Control of the density of GaInSbP (P3m1) through the biaxial strain in the (0001) plane

Calculations with MACE 0.3.16 at the MACE-MPA-0+D3(BJ) level were used to find the biaxial strain in the (0001) plane for which the density of GaInSbP (P3m1) lies within 0.02 g/cm³ of 4.98 g/cm³. I could run the calculations only at the following settings: -2.4, -1.2, 0, +1.2 and +2.4 %.

My first calculation was made at 0 % and gave 5.14 g/cm³. It is known that stretching a crystal usually lowers its density. Because the current value was too high, this pointed to +2.4 % as the next setting, and the run there gave 4.97 g/cm³. The result meets the target of 4.98 g/cm³ within the tolerance, which ended the search after two runs.